## A search among films that contain copper for a chosen maximum atomic spin moment

I sought, among 14 films that contain copper, a crystal with a maximum atomic spin moment of 3.6 μB within 0.1 μB. The maximum atomic spin moment was computed with PBEsol in SIESTA, one candidate at a time. The atomic positions and cell shapes are those obtained by an earlier relaxation with PBE.

From earlier calculations, the density of states near the Fermi level of each candidate is already known. I list these values in the following table.

\begin{tabular}{lrrr}
\hline
candidate & crystal structure & film & DOS within 0.2 eV of the Fermi level (states/eV per atom) \\
\hline
CoCu(11-20) & WC type & 3.7 Å & 1.19 \\
CoNiCu(110) & I4mm & 3.5 Å & 1.12 \\
Mn3Cu2O5(001) & – & 11 Å, Cu at the surface & 0.40 \\
Fe2CuAuBi2(001) & P-4m2 & 22.7 Å & 1.03 \\
Ni3CuPt2(110) & – & 12 Å, Cu at the surface & 1.53 \\
CoCuAuPt(110) & Pmm2 & 8.9 Å & 0.91 \\
Al6Co5Ni5Cu4(110) & – & 10 Å, Cu at the surface & 0.76 \\
Fe2CoCu(110) & Pmmm & 6.2 Å & 1.22 \\
Ti3Al2Cu(001) & P2/m & 6.8 Å & 1.36 \\
Ni2Cu3(001) & Immm & 6.3 Å & 1.24 \\
ZrTiCu2(001) & – & 12 Å, Zr at the surface & 0.95 \\
AlCo2Cu2(001) & I4/mmm & 21.9 Å & 1.14 \\
CoNi2Cu3(110) & Pmmm & 4.1 Å & 0.95 \\
AlCoCu(110) & half-Heusler & 3.9 Å & 1.03 \\
\hline
\end{tabular}

Earlier results for films that contain copper show that those with a higher density of states near the Fermi level mostly have a smaller maximum atomic spin moment. I use this to guide the choice of the next candidate.

The search starts with AlCo2Cu2(001). Its maximum atomic spin moment is 0.9 μB. The result is below the target. Moving to a lower density of states near the Fermi level, I took Mn3Cu2O5(001), at 0.40 states/eV per atom, which gives 4.3 μB. As the value is too high, I went on to Al6Co5Ni5Cu4(110), whose density of states near the Fermi level of 0.76 states/eV per atom is higher. The calculation gives 1.2 μB. The search therefore ends without a match. Taken together with the rule I followed in choosing candidates, the results so far place the wanted crystal at a density of states near the Fermi level between 0.40 states/eV per atom and 0.76 states/eV per atom, yet none of the candidates I have not tried falls in that interval. The nearest result came from Mn3Cu2O5(001), at 4.3 μB.